**On the choice of biaxial strain in the (0001) plane for a specified mean nearest-neighbour distance in BP (P6_3/mmc)**

We determine the biaxial strain in the (0001) plane for which the mean nearest-neighbour distance of BP (P6_3/mmc) comes to 1.8361 Å, within 0.0030 Å, by a sequence of calculations with GFN1-xTB in tblite. At settings other than -1.5, -0.75, 0, +0.75 and +1.5 %, no runs could be done.

At 0 %, the first calculation yields 1.8626 Å. It is known that stretching a crystal usually moves its atoms apart. With the current value too high, the search therefore moves to -1.5 %, where the result is 1.8347 Å. Since this value satisfies the tolerance, the search terminates after two runs. Between the runs, exactly 1.8361 Å is reached at an interpolated setting of about -1.425 %.